Let us find, among 8 crystals that contain magnesium, one whose Fermi velocity is 13.464 ×10⁵ m/s within 0.300 ×10⁵ m/s. We calculate the candidates one by one with r2SCAN in GPAW. All crystal structures were first relaxed with PBEsol, and the calculations were then done on those structures.

The table below gives the mean atomic mass of each candidate, which is known beforehand.

| candidate | structure | mean atomic mass (u) |
|---|---|---|
| YMg | CsCl type | 56.6 |
| Mg3Bi | Cu3Au type | 70.5 |
| Mg3In | Cu3Au type | 46.9 |
| MgNi2Sn | Heusler | 65.1 |
| LuMg3 | Cu3Au type | 62.0 |
| LiMgPdSn | F-43m | 64.1 |
| MgCdAg2 | Heusler | 88.1 |
| Mg3Al | Cu3Au type | 25.0 |

Among crystals that contain magnesium, a higher mean atomic mass has mostly gone with a higher Fermi velocity in earlier results, which tells us where to look.

First up is YMg, with a result of 3.371 ×10⁵ m/s.

This is too low, so a crystal with a higher mean atomic mass is chosen next: MgCdAg2, with a mean atomic mass of 88.1 u. It gives 14.380 ×10⁵ m/s.

Since the result exceeds the target, the next candidate has a lower mean atomic mass. This is Mg3Bi (70.5 u), which gives 10.845 ×10⁵ m/s.

The search ends without finding a suitable crystal. By our rule and the values computed so far, the mean atomic mass should lie between 70.5 u and 88.1 u, yet none of the remaining candidates falls there. The closest result was for MgCdAg2, which gave 14.380 ×10⁵ m/s.